At which biaxial strain in the (001) plane does the mean nearest-neighbour distance of Si (diamond) reach 2.3411 Å, within 0.0009 Å? This is answered here by calculations with LDA in SIESTA. For reference, the available settings are -1, -0.5, 0, +0.5 and +1 %, and no others.

Starting at 0 %, the calculation gives 2.3485 Å. A value that is too high calls for a change of setting, and stretching a crystal usually moves its atoms apart. The next choice is -1 %, with a result of 2.3392 Å.

Between -1 % and 0 % the value passes the target, so -0.5 % is tried next and gives 2.3439 Å. Neither -1 % nor -0.5 % gives a result within the tolerance, although the target of 2.3411 Å lies between them and they are neighbours. The closer of the two is -1 %, at 2.3392 Å. Linear interpolation puts the target at about -0.80 %.